**Looking through films with (11-20) faces for the target ionisation energy**

Task: among 14 films with (11-20) faces, locate one whose ionisation energy lies within 0.1 eV of 5.2 eV. Each candidate gets its own RPBE+D3 calculation in GPAW. We take structures that were relaxed beforehand with PBEsol, not with the method of these calculations.

Earlier calculations give the band gap for each candidate, listed in the table below.

| candidate | crystal structure | film | band gap (eV) |
|---|---|---|---|
| KSr2AsI2(11-20) | P-6m2 | 9.0 Å | 0.80 |
| CdZnS2(11-20) | R3m | 7.9 Å | 2.14 |
| Sn(11-20) | R-3 | 7.0 Å, H-capped | 0.83 |
| GaInAsN(11-20) | P3m1 | 7.5 Å | 0.66 |
| GaAlAs2(11-20) | R3m | 10.0 Å | 0.82 |
| GaP(11-20) | wurtzite | 7.7 Å | 1.87 |
| SrPbF4(11-20) | R-3m | 8.3 Å | 4.86 |
| AlAs(11-20) | wurtzite | 6.0 Å | 1.00 |
| GaIn2Sb3(11-20) | P3m1 | 6.8 Å | 0.17 |
| Ag2IBr(11-20) | R3m | 4.5 Å | 2.30 |
| CdSiCS(11-20) | P3m1 | 10.0 Å | 0.91 |
| SrCaF4(11-20) | R-3m | 4.0 Å | 5.73 |
| GaInSbN(11-20) | P3m1 | 7.7 Å | 0.22 |
| Al2SbP(11-20) | P3m1 | 12.3 Å | 0.89 |

Earlier results for films with (11-20) faces show that those with a larger band gap mostly have a higher ionisation energy. This guides the choice of candidates.

1. First candidate: KSr2AsI2(11-20). Its ionisation energy comes out at 3.0 eV.
2. Since the value is too low, we try SrPbF4(11-20), which has a larger band gap (4.86 eV). Result: 6.0 eV.
3. That is too high, so we move to a crystal with a smaller band gap: Ag2IBr(11-20), at 2.30 eV. It gives 5.2 eV.

This crystal is the one the search looks for, so it stops here.